Which of 10 crystals of space group C2/m has a minimum direct gap of 4.2 eV, within 0.2 eV? I calculate the minimum direct gap one candidate at a time with r2SCAN in GPAW 26.7.0. I start from the volumes per atom of the candidates, which earlier calculations provide:

```
candidate   volume per atom (Å³)
NaPSe2                     26.66
SiGe2                      21.91
HfZnTl2S4                  23.10
NaN3                       13.90
CdBiS2Br                   25.38
KSb2                       38.49
Hf2Al2O7                   12.21
HfPtSn2Se8                 26.02
Na2CO3                     11.28
Li2ScAsS4                  17.99
```

Within crystals of space group C2/m, earlier results link a larger volume per atom to a smaller minimum direct gap in most cases. I let this steer the search.

The first candidate is Li2ScAsS4, and its minimum direct gap comes out as 2.1 eV.

Below the target, so the next candidate should have a smaller volume per atom. Na2CO3, at 11.28 Å³, gives 4.9 eV.

From a straight line through the two latest results, the target lies near a volume per atom of 12.96 Å³. Hf2Al2O7, with 12.21 Å³, is closest and gives 4.1 eV.

This meets the target: Hf2Al2O7, with 4.1 eV. I needed three runs.